We search 11 crystals of space group P2/c that contain oxygen for one with a density of 5.133 g/cm³ to within 0.100 g/cm³. Candidates are calculated one after another using PBEsol in Quantum ESPRESSO 7.5.

As a guide, the known values of the mean atomic mass are listed below for each candidate.

```
candidate,mean atomic mass (u)
ZrSiO4,30.55
YTaO4,55.64
TaInO4,59.96
NbSnO4,45.94
LiGaW2O8,47.69
HfTiO,80.79
ZnWO4,52.20
NiWO4,51.09
LaTaO4,63.98
ScTaO4,48.32
ScNbO4,33.64
```

Among crystals of space group P2/c that contain oxygen, a higher mean atomic mass has mostly gone together with a higher density in earlier results, and the choice of candidates is guided by this. We start with TaInO4, which gives 8.272 g/cm³. This is too high, so a crystal with a lower mean atomic mass comes next: ScNbO4, whose mean atomic mass is 33.64 u. It gives 4.858 g/cm³. The value falls short of the target, so we turn to a higher mean atomic mass and calculate NbSnO4 (45.94 u), which yields 6.201 g/cm³. For the wanted crystal, the guiding rule and the computed results point to a mean atomic mass in the range from 33.64 u to 45.94 u. None of the candidates not yet tried lies within that range, and so the search stops after the three runs. The nearest value we obtained was 4.858 g/cm³, for ScNbO4.